The question here is which of 13 crystals that contain indium has a formation energy of -0.5476 eV/atom, within 0.0600 eV/atom. The formation energy is calculated with PBE in SIESTA, one candidate at a time.

For each candidate, the mean atomic mass is known in advance, as listed here.

```
candidate            mean atomic mass (u)
GaInP2 (Aem2)                        61.6
Al5InAs3P3 (Cm)                      47.3
Na8InHg3Pb4 (P-6m2)                 108.1
Sc4AlIn2N7 (R3m)                     38.2
SrGa2In2 (Imm2)                      91.3
AlIn4AuAs5P (Cm)                     90.7
ScAl2InN4 (P3m1)                     33.7
InAlN2 (Cm)                          42.5
Ga3InO6 (Cm)                         42.0
AlInCdO4 (R3m)                       45.5
YSc2In2N5 (C2/m)                     47.8
In2FeS4 (spinel)                     59.1
AlGaInSb3 (P3m1)                     96.1
```

Earlier results help here. Among crystals that contain indium, those whose mean atomic mass is higher mostly have a formation energy that is higher, and this guides the choice. A first calculation for AlIn4AuAs5P yields a formation energy of -0.1520 eV/atom. The value lies above the target, so the next candidate should have a lower mean atomic mass. We choose GaInP2 (61.6 u) and obtain -0.3147 eV/atom. Being above the target, this points to a lower mean atomic mass, so we try Al5InAs3P3 at 47.3 u. It yields -0.4953 eV/atom. The result agrees with -0.5476 eV/atom within the tolerance, so this is the crystal that was sought.